**Biaxial strain in the (100) plane as a route to a target density in Nb3Cr2N5 (C2/m)**

The question here is the biaxial strain in the (100) plane at which Nb3Cr2N5 (C2/m) attains a density of 7.130 g/cm³, within 0.020 g/cm³, and it is answered by calculations with MACE-MPA-0 in MACE 0.3.16. Runs could be performed at 0, +1.2, +2.4 and +3.6 % and at no other settings.

A first calculation at 0 % gives 7.355 g/cm³. Here the value was too high, and stretching a crystal usually lowers its density. The next setting chosen on that basis was +1.2 %, giving 7.236 g/cm³. By a linear estimate from the last two runs, the target lies at about +2.3 %. At +2.4 %, the nearest setting available, the value is 7.124 g/cm³. The result falls within the tolerance, which concluded the search.